**Finding the pressure that gives GeSn (zinc blende) a chosen maximum zone-centre phonon frequency without LO shift**

Using PBE in SIESTA 5.4.2, we search for the pressure at which the maximum zone-centre phonon frequency without LO shift of GeSn (zinc blende) comes to 239 cm⁻¹, allowing a deviation of 1 cm⁻¹. The calculations cover only the settings 0, 1.5, 3, 4.5 and 6 GPa.

The first run, at 0 GPa, gives 218 cm⁻¹. With the first run at the outermost setting and its value too low, all remaining settings lie on a single side. The calculation therefore continues with 1.5 GPa, which yields 236 cm⁻¹. The direction is correct, yet the step falls short. The next run, at 3 GPa, lies further on and yields 239 cm⁻¹. The result is close enough to the target of 239 cm⁻¹, so no further run is needed.

The runs discussed so far are summarised in the following table, in chronological order.

```
pressure (GPa)	max. phonon at Γ, no LO shift (cm⁻¹)
0	218
1.5	236
3	239
```